Search over the share of B replaced by Al for BN (wurtzite), target lattice parameter a 3.085 Å, tolerance 0.030 Å. Method LDA, program VASP. Settings that can be run are limited to 0, 16.7, 66.7, 83.3 and 100 %.

First run at 0 %: 2.526 Å. The starting setting was the end of the available range, and its value was too low. The search can move in one direction only. Next: 16.7 %, giving 2.635 Å.

A linear estimate gives about 86 %. Run at 83.3 %, nearest possible: 3.011 Å. Straight-line estimate: 96 %. Next run at the nearest available setting, 100 %. Result 3.094 Å. The target was 3.085 Å, and this result is within tolerance. Done.